To find which of 14 films with (010) faces that contain tungsten has a surface energy within 0.090 J/m² of 2.429 J/m², I calculated the candidates in turn with PBE, using Quantum ESPRESSO 7.5. For each candidate, the mean nearest-neighbour distance is known from calculations done before:

| candidate | crystal structure | film | mean nearest-neighbour distance (Å) |
|---|---|---|---|
| NbW2Mo(010) | Imm2 | 4.5 Å | 2.6436 |
| VWO4(010) | Cmmm | 10.3 Å | 1.9430 |
| AgW2(010) | Fmmm | 6.6 Å | 2.6763 |
| TaWO4(010) | Cmmm | 3.6 Å | 1.9834 |
| ZnWO4(010) | P2/c | 11.6 Å | 1.8772 |
| NbW2(010) | Cmmm | 6.8 Å | 2.7371 |
| AgW4(010) | Fmmm | 6.7 Å | 2.6942 |
| W2MoSi5Ge(010) | Cm | 6.9 Å | 2.5511 |
| NbW2Mo2(010) | Cm | 6.8 Å | 2.6889 |
| HfCo2WSi2(010) | Pmc2_1 | 21.2 Å | 2.3957 |
| TaW(010) | Cmmm | 9.3 Å | 2.7468 |
| TiVWN3(010) | Amm2 | 7.1 Å | 2.0477 |
| CoWP(010) | Pnma | 5.6 Å | 2.2776 |
| TiW(010) | Cmmm | 6.8 Å | 2.6995 |

Earlier results for films with (010) faces that contain tungsten show that those with a larger mean nearest-neighbour distance mostly have a higher surface energy, so I used that to guide my choice.

1. I began with NbW2Mo(010) and found a surface energy of 2.848 J/m².
2. Too high. Next I took HfCo2WSi2(010), whose mean nearest-neighbour distance is smaller (2.3957 Å), and got 2.744 J/m².
3. The result exceeded the target, and a candidate with a smaller mean nearest-neighbour distance was chosen, CoWP(010) at 2.2776 Å. This gave 2.446 J/m².

So this is the crystal I was looking for, and I stopped after three runs.